For GeSeS (single layer), we search for the biaxial strain in its plane that gives a mean nearest-neighbour distance of 2.527 Å within 0.005 Å, using PBE in GPAW. Runs exist only at the following settings: 0, +1, +2 and +4 %.

The search begins at 0 %, which gives 2.493 Å. The current value is too low, and stretching a crystal usually moves its atoms apart. The search therefore continues with +1 %, where it finds 2.505 Å.

Drawing a straight line through the last two results, we expect the target at about +2.8 %. The run at +2 %, the nearest option, yields 2.517 Å. The value moves toward the target without reaching it. We continue to +4 % and obtain 2.541 Å. Between +2 % and +4 % the result passes the target of 2.527 Å, but both values stay outside the tolerance and no further setting is available. The best result is 2.517 Å, at +2 %. A straight line through the two results reaches the target at about +2.8 %.